We look for a crystal with a transverse speed of sound of 4.4 km/s, give or take 0.1 km/s, among 10 crystals that contain strontium. The transverse speed of sound is computed for one candidate after another, with PBEsol in VASP. From earlier calculations, the volume per atom is already known for every candidate:

```
candidate  structure  volume per atom (Å³)
SrZrN2          R-3m                  14.3
BaSr2Hg3       P-3m1                  31.6
SrPbTe2       P4/mmm                  35.0
SrCd2Sb2       P-3m1                  29.7
SrSe2         I4/mcm                  26.7
SrCa3Te4       Pm-3m                  32.6
Sr2TeO        P4/mmm                  28.4
SrCuP       P6_3/mmc                  20.1
SrO        NiAs type                  16.6
Sr3BiN         Pm-3m                  27.8
```

Among crystals that contain strontium, a larger volume per atom has mostly gone with a lower transverse speed of sound in earlier results. We use that to guide the choice.

First up is SrCd2Sb2, with a transverse speed of sound of 1.7 km/s. Below the target. SrZrN2 has a smaller volume per atom, 14.3 Å³, and gives 4.4 km/s. This is the crystal we were looking for, so the search stops here.